The task is to find the biaxial strain in the (11-20) plane at which SiGe (R-3m) has a density of 4.06 g/cm³. A deviation of 0.01 g/cm³ is allowed. Each run uses LDA in CP2K 2026.2. The runs are limited to -1.5, -1, -0.5 and 0 %.

We begin with −1.5 %. This gives 4.15 g/cm³.

So far the result is too high. Since stretching a crystal usually lowers its density, we move to −1 %. The result is 4.12 g/cm³.

A straight line through the last two runs reaches the target at about 0.00 %. The nearest available setting is 0 %. It gives 4.06 g/cm³.

This value is close enough to the target. No further runs are needed.